Which pressure brings the volume per atom of NaLaTi2O6 (Fm-3m) to 11.793 Å³, give or take 0.020 Å³? The calculations below, done with SevenNet-0 in SevenNet, settle it. Runs were only possible at 0, 1.5, 3 and 6 GPa, so the answer is limited to those points.

A first run at 6 GPa yields 11.511 Å³. Given that pressure lowers the volume per atom and that the result is too low, 1.5 GPa is next. That run returned 11.784 Å³. Close enough: the result is within tolerance, and two runs were needed in total.